# Identifying a crystal with a required net spin moment per atom among crystals that contain iron

We sought, among 13 crystals that contain iron, a crystal with a net spin moment per atom of 1.48 μB, within 0.07 μB. The net spin moment per atom was calculated for one candidate at a time with PBEsol in SIESTA 5.4.2.

Each candidate's density of states near the Fermi level is already known from earlier calculations, and the values are tabulated as follows.

```
candidate    structure  DOS within 0.2 eV of the Fermi level (states/eV per atom)
Mn2FePd3          Cmmm                                                      0.922
Fe2CoNi2Pt3       Cmmm                                                      0.647
Fe7Co             P2/m                                                      0.807
Fe2NiCu2          Immm                                                      0.704
La2AlFeO6       P4/mmm                                                      0.258
AlFeAs2S6          R3m                                                      0.416
Fe2Co3Pt3        P-4m2                                                      0.826
Fe2B            I4/mcm                                                      0.764
Cr3Fe3Ge2         Amm2                                                      0.874
AlFeCoNi          P4mm                                                      0.868
FeCoB2          Pmn2_1                                                      0.609
FeRh         CsCl type                                                      1.028
FeB               Pnma                                                      0.786
```

Among crystals that contain iron, a higher density of states near the Fermi level has in earlier results mostly gone with a larger net spin moment per atom. The selection of candidates was guided accordingly.

We began with FeCoB2, obtaining a net spin moment per atom of 0.26 μB. This is too low, so a crystal with a higher density of states near the Fermi level was chosen next: Mn2FePd3, with a density of states near the Fermi level of 0.922 states/eV per atom. It gives 1.97 μB. Joining the last two points by a straight line suggests a density of states near the Fermi level of roughly 0.832 states/eV per atom. We therefore calculated Fe2Co3Pt3 (0.826 states/eV per atom), the closest of those left, obtaining 1.49 μB. Its value matches the target of 1.48 μB within the tolerance, so this is the crystal being looked for.